This example searches 12 crystals that contain hafnium for an effective electron mass of 0.68 mₑ, within 0.02 mₑ. Using CP2K 2026.2 with PBE, we calculate the candidates one by one. Each candidate's minimum direct gap has been calculated before, and the values are summarised below.

| candidate | structure | minimum direct gap (eV) |
|---|---|---|
| HfSi2SnO8 | P3 | 3.40 |
| Zr3HfS8 | P1 | 0.97 |
| HfSi5N8 | R-3m | 1.90 |
| Hf3Ge3N8 | Pm | 1.65 |
| Hf2GeN4 | Pm | 1.27 |
| ZrHf2GeO8 | Amm2 | 2.46 |
| Zr2HfSiO8 | Amm2 | 3.62 |
| Ca2HfSnO6 | Fm-3m | 3.48 |
| HfInN2F | P-6m2 | 0.62 |
| HfSn3O8 | Immm | 1.41 |
| BaSrHfTiO6 | Pmmm | 2.36 |
| Sr7CaHf8O24 | Pm-3m | 3.74 |

For crystals that contain hafnium, a larger minimum direct gap has mostly gone together with a larger effective electron mass in earlier results. We use this to decide which candidate to try.

The search starts with HfSi5N8, which gives 0.44 mₑ.

That is too low, so the next candidate should have a larger minimum direct gap: HfSi2SnO8, at 3.40 eV. It gives 1.03 mₑ.

A straight line through the last two results puts the target at a minimum direct gap of about 2.51 eV. Of the remaining candidates, ZrHf2GeO8 comes nearest, with 2.46 eV, and gives 0.74 mₑ.

Joining the last two results with a straight line points to a minimum direct gap near 2.27 eV. The closest remaining candidate is BaSrHfTiO6, at 2.36 eV, which yields 0.67 mₑ.

With this result the search ends: this crystal is the one that was looked for.